Goal: among 8 crystals of space group P6_3/mmc, find one whose mean nearest-neighbour distance is 2.442 Å within 0.009 Å. Calculations use rVV10 in Quantum ESPRESSO 7.5, one crystal at a time. The table lists the known mean atomic mass of every candidate.

```
candidate,mean atomic mass (u)
V2AlC,35
WS2,83
HfS2,81
MoSe2,85
AlS,30
Ta2GaC,111
WSe2,114
CrSe2,70
```

Among crystals of space group P6_3/mmc, mean atomic mass and mean nearest-neighbour distance mostly rise together: a higher mean atomic mass tends to mean a larger mean nearest-neighbour distance. This guides our choice. First candidate: AlS, with 2.341 Å. Below target. CrSe2 has a higher mean atomic mass, 70 u, and gives 2.449 Å. That matches 2.442 Å. The search ends after two runs.